This search concerns TlCl (rock salt) and its ionisation energy. The target is 5.50 eV, with a tolerance of 0.01 eV. The setting to vary is the thickness of a film with (001) faces, and the runs use PBEsol in GPAW 26.7.0. The structures used here were not relaxed with the same method. Their relaxation had been done with PBE. The only settings that can be computed are 6.5, 9.8, 13.1 and 16.3 Å.

The search starts at 9.8 Å. The result is 5.61 eV. The value so far is too high. The direction of change is not yet known. A run at 16.3 Å is made to find it. It gives 5.50 eV. This value, 5.50 eV at 16.3 Å, lies within the tolerance. The search ends here after two runs.